There are 8 crystals of three elements to choose from. We look for one with an elastic constant C44 of 73 GPa, within 2 GPa, calculating one candidate at a time with PET-OMAD-S in UPET 0.3.1.

For each candidate, the mean nearest-neighbour distance is already known from previous calculations. The table below shows these values.

```
candidate,mean nearest-neighbour distance (Å)
Ga3InP4 (P-43m),2.3883
YPd2Pb (Heusler),2.9358
SnPbO3 (cubic perovskite),2.2056
Pd6SiGe2 (P-6),2.4834
ZnSn2S3 (P-3m1),2.7039
HfSiO4 (I4_1/a),1.7360
In4CuAg (I422),2.8172
GaIn3P4 (P-4m2),2.4823
```

Among crystals of three elements, a larger mean nearest-neighbour distance has in earlier results mostly gone together with a lower elastic constant C44. The search draws on this tendency.

The search starts with Ga3InP4. The result is 51 GPa. The next candidate, SnPbO3, has a smaller mean nearest-neighbour distance of 2.2056 Å, since the last result was too low. It gives 72 GPa. The result falls within the tolerance around the target. This crystal is therefore the one looked for, found after two runs.